Finding a crystal with a chosen density among crystals of space group P2/m that contain selenium

Which of these 10 crystals of space group P2/m that contain selenium has a density of 7.82 g/cm³, within 0.20 g/cm³? We calculate the density for one candidate at a time, using PBEsol in VASP. The table below lists the mean atomic mass of each candidate, which we already know.

```
candidate   mean atomic mass (u)
ScGaSeS2                    51.6
K12TeSeC2                   43.7
ScInSeS2                    60.6
La4Se3O3                    84.1
Sn6TeSe2S3                  91.2
NiPdTe2Se2                  96.4
ScInTe2Se                   98.8
ScAlSeS2                    43.0
Pb8SeS7                    122.6
LiGaSeS                     46.9
```

For crystals of space group P2/m that contain selenium, a higher mean atomic mass mostly goes with a higher density, as earlier results show. That helps us decide which candidate to try.

The first candidate is ScInTe2Se, which gives 6.15 g/cm³. The value is below the target. We move to a higher mean atomic mass and pick Pb8SeS7, with 122.6 u, which gives 7.81 g/cm³. That is the crystal we wanted. The search ends here.